Calculations with LAK in VASP 6.6.1 were run on 11 films that contain magnesium, one at a time, to find one whose ionisation energy reached 5.5 eV within 0.1 eV. Structures used here came from an earlier relaxation with PBE.

For each candidate the band gap had been calculated before. The table gives these values.

```
candidate        crystal structure                    film  band gap (eV)
MgCdTe2(11-20)                 R3m                   7.0 Å           2.31
MgTiO3(0001)                     –  9 Å, Ti at the surface           2.72
CaMgF4(010)                   Cmmm                  14.3 Å           6.24
LiMgP(10-10)                 P-62m                   5.7 Å           0.74
Mg2TiGeO6(0001)                  –  9 Å, Ge at the surface           3.95
Mg4CdSe5(11-20)                R3m                   8.5 Å           2.93
MgSe(110)                rock salt                   7.8 Å           1.95
MgCdS2(11-20)                 P3m1                   8.2 Å           3.14
MgV2O6(010)                   C2/m                   6.9 Å           3.22
MgSn2O3(010)                P2_1/m                   8.0 Å           1.75
MgSiO3(100)                   C2/m                   6.3 Å           5.47
```

Previous results for films that contain magnesium had shown that the ionisation energy was mostly higher where the band gap was larger. This was used to pick candidates. The search began with Mg4CdSe5(11-20). Result: 6.4 eV. The last result was above the target. Next was MgSe(110), chosen for its smaller band gap of 1.95 eV, and it gave 5.5 eV. Its result lay within the tolerance, so this was the crystal looked for. The search ended after two runs.